Which of these 9 crystals that contain titanium reaches a band gap of 2.424 eV (within 0.100 eV)? We check one candidate after another with r2SCAN calculations in VASP. The crystal structures had been relaxed with PBE before these calculations. We already have the mean atomic mass for each candidate, so we list it here:

| candidate | structure | mean atomic mass (u) |
|---|---|---|
| ZrTiGe2O6 | P4mm | 38 |
| Zr3Ti3In2C2 | P-4m2 | 67 |
| TiNb | R-3m | 70 |
| TiNbN2 | P3m1 | 42 |
| LaTiAsO6 | P312 | 40 |
| ZrTi3Si2Ge2 | Pmm2 | 55 |
| ZrTi2Pb3O9 | Pmm2 | 64 |
| Zr2HfTiSe8 | P-4m2 | 87 |
| BaTiB2O6 | R-3 | 30 |

The choice is guided by a trend seen in earlier results for crystals that contain titanium: the ones with a higher mean atomic mass mostly have a smaller band gap. The first candidate, TiNb, gives 0.000 eV. That is too low. The next candidate, ZrTiGe2O6, has a lower mean atomic mass (38 u) and gives 1.942 eV. A linear estimate from the last two results points to a mean atomic mass of roughly 30 u. The closest remaining candidate is BaTiB2O6, at 30 u, which gives 2.875 eV. After three runs, the search ends without a hit. The results and the search rule point to a mean atomic mass between 30 u and 38 u for the crystal we are after, and no candidate left on the list sits there. Closest result: BaTiB2O6, with 2.875 eV.